Calculations with PET-MAD-S 1.6 in UPET 0.3.1 are used to identify the pressure that brings the change in volume per atom of Si (diamond) to −2.38 %, within 0.30 %. For this purpose, computations are limited to the values 1.5, 3, 4.5 and 6 GPa.

The search begins at 1.5 GPa, where the result is −1.65 %. Because the initial run employed an extreme setting and its result exceeded the target, the search can continue in one direction only. The setting 4.5 GPa is taken next and yields −4.53 %. The target lies between the results at 1.5 GPa and 4.5 GPa. The next run is therefore made at 3 GPa, between these two settings, and gives −3.16 %. The settings 1.5 GPa and 3 GPa are adjacent among those available, and the target of −2.38 % lies between their results, yet neither result falls within the tolerance. The closer of the two is 1.5 GPa, with −1.65 %. Linear interpolation between the two results places the target at about 2.2 GPa.